**Biaxial strain in the (0001) plane as a means of fixing the volume per atom of BN (P-6m2)**

This experiment determines, with LDA in GPAW, the biaxial strain in the (0001) plane at which BN (P-6m2) has a volume per atom within 0.1 Å³ of 8.6 Å³. The protocol allows calculations at -3, -1.5, 0, +1.5 and +3 % and at no intermediate or further settings.

At +3 % the first result is 9.1 Å³.

At this stage the result is too high, and stretching a crystal usually gives it more volume. Setting 0 % is therefore run next. It gives 8.6 Å³.

That lies within the tolerance, and no further runs are needed.